Target: formation energy of -0.77 eV/atom, tolerance 0.10 eV/atom, among 10 crystals that contain ruthenium. Formation energy is computed per candidate, using PBEsol in Quantum ESPRESSO 7.5.

The table lists the known mean atomic mass of each candidate.

```json
[
  {"candidate": "IrRuSiGe", "structure": "Pmn2_1", "mean atomic mass (u)": 98.50},
  {"candidate": "LaRu3SiGe", "structure": "P6_3/mmc", "mean atomic mass (u)": 90.47},
  {"candidate": "ZrRuSi2", "structure": "Pmn2_1", "mean atomic mass (u)": 62.12},
  {"candidate": "BaSrZrRuO6", "structure": "Pmmm", "mean atomic mass (u)": 51.32},
  {"candidate": "Sr3Ru2O7", "structure": "I4/mmm", "mean atomic mass (u)": 48.08},
  {"candidate": "NbAlCuRu", "structure": "Pmmm", "mean atomic mass (u)": 71.13},
  {"candidate": "AgRu3", "structure": "Cmmm", "mean atomic mass (u)": 102.77},
  {"candidate": "CoNi2Ru", "structure": "P3m1", "mean atomic mass (u)": 69.35},
  {"candidate": "CoRu2", "structure": "P6_3/mmc", "mean atomic mass (u)": 87.02},
  {"candidate": "Ca2ScRuO6", "structure": "Fm-3m", "mean atomic mass (u)": 32.22}
]
```

For crystals that contain ruthenium, a higher mean atomic mass has mostly gone with a higher formation energy in earlier results. That trend steers the selection.

CoRu2 is run first and gives 0.11 eV/atom. The result is above target, so CoNi2Ru, with a lower mean atomic mass of 69.35 u, is next. It gives 0.12 eV/atom. CoNi2Ru goes the wrong way. Mean atomic mass alone does not decide the outcome. Result too high. Next candidate BaSrZrRuO6, mean atomic mass 51.32 u, lower than before. Result -2.62 eV/atom. The last two points, joined by a straight line, reach the target at mean atomic mass ≈ 63.49 u. Next ZrRuSi2 (62.12 u): -0.75 eV/atom. That matches the target of -0.77 eV/atom, so this crystal is the answer. Search closed after four runs.